The task is to find, among 13 crystals that contain germanium, a crystal with a volume per atom of 15.187 Å³, to within 0.500 Å³. Each candidate is calculated separately with rev-vdW-DF2 in VASP.

We start from what is known. The following table lists the mean atomic mass of each candidate.

| candidate | structure | mean atomic mass (u) |
|---|---|---|
| GeSe2 | P6_3/mmc | 76.86 |
| GeSnSe2 | P4mm | 87.32 |
| Ge2PBr | Pmn2_1 | 64.03 |
| Ti2SiGe | Pmmm | 49.11 |
| TiGe2SbTe5 | P3m1 | 105.88 |
| ScGeSbTe3Se | Pm | 100.16 |
| In2GeTe3S | R3m | 102.45 |
| CdGeO2 | P4mm | 54.26 |
| Ge3Se4S2 | P-3m1 | 66.43 |
| In3GeSbSe7 | P3m1 | 90.97 |
| In4GeTe6S | P-3m1 | 110.80 |
| GeSnSb4Te2S6 | Cm | 80.42 |
| Ge4S3O | Pm | 50.34 |

Among crystals that contain germanium, a higher mean atomic mass has mostly gone with a larger volume per atom in earlier results. This helps us decide which candidate to try. Our first calculation is for GeSnSb4Te2S6. The volume per atom is 25.989 Å³. The value is above the target. We therefore choose Ti2SiGe, which has a lower mean atomic mass of 49.11 u, and obtain 15.258 Å³. That value is near enough to the target, and we stop here with this crystal.